Target: a longitudinal speed of sound of 6.604 km/s (within 0.070 km/s) among 10 crystals of space group P4/mmm that contain carbon. Candidates are calculated one at a time with PBEsol using GPAW 26.7.0. Known values of mean atomic mass for all candidates:

```
candidate  mean atomic mass (u)
ZrNbC2                       52
HfTaC2                       96
TaNbC2                       74
Ti2TaNbC4                    52
TiNbCN                       42
ZrTaC2                       74
ZrNbCN                       53
ZrHfCN                       74
HfTiCN                       63
ZrVC2                        42
```

In earlier results for crystals of space group P4/mmm that contain carbon, those whose mean atomic mass is higher mostly have a lower longitudinal speed of sound. The selection follows this rule, restricted to crystals of space group P4/mmm that contain carbon.

The first candidate is HfTiCN, with a longitudinal speed of sound of 7.505 km/s. The next candidate, TaNbC2, has a higher mean atomic mass of 74 u and gives 7.378 km/s. This is too high, so a crystal with a higher mean atomic mass is next: HfTaC2, with 96 u. It gives 6.578 km/s. This crystal is the one sought, and the search ends after three runs.